Which biaxial strain in the (0001) plane gives GaInAs2 (R-3m) a density of 6.724 g/cm³, within 0.007 g/cm³? We answer this with PBE+D4 calculations in CP2K. We restrict the search to -1.6, -0.8, 0, +0.8 and +1.6 %, since these are the only settings at which a run is possible.

The first run, at 0 %, gives 6.653 g/cm³. The value so far is too low. Since stretching a crystal usually lowers its density, we move to -1.6 %, which gives 6.722 g/cm³. This is within the tolerance, so the search stops here.